# Adjusting thickness of a film with (010) faces to obtain a given mean nearest-neighbour distance for PtGe2 (Pnnm)

This section determines the thickness of a film with (010) faces at which PtGe2 (Pnnm) attains a mean nearest-neighbour distance of 2.5074 Å, within 0.0007 Å, using PBE calculations carried out in CP2K. Calculations are available at 6.2, 9.3, 12.4 and 15.5 Å and at no other settings.

At 9.3 Å, the starting point, the result is 2.5162 Å.

This is too high. Since a single run does not show in which direction to move, a second run is made at 15.5 Å. It gives 2.5227 Å.

The last step went the wrong way, so the next run is placed on the other side, at 6.2 Å. It gives 2.5078 Å.

Here the result agrees with the target of 2.5074 Å to within the tolerance, and the search closes after three runs.